Calculations with PBE+D3(BJ) in GPAW were used to determine the biaxial strain in the (0001) plane at which TaWS4 (P-6m2) attains a strain normal to the plane of -0.11 %, within 0.02 %. Within this study, runs can be made at -1, -0.5, +0.5 and +1 % and at no other setting.

We started at -1 %, which gives 0.21 %. At this stage the result was too high. It is known that a crystal that is stretched in a plane usually gets thinner across it, so +0.5 % was chosen next, giving -0.12 %. This lies within the tolerance, and the search for -0.11 % ended after two runs.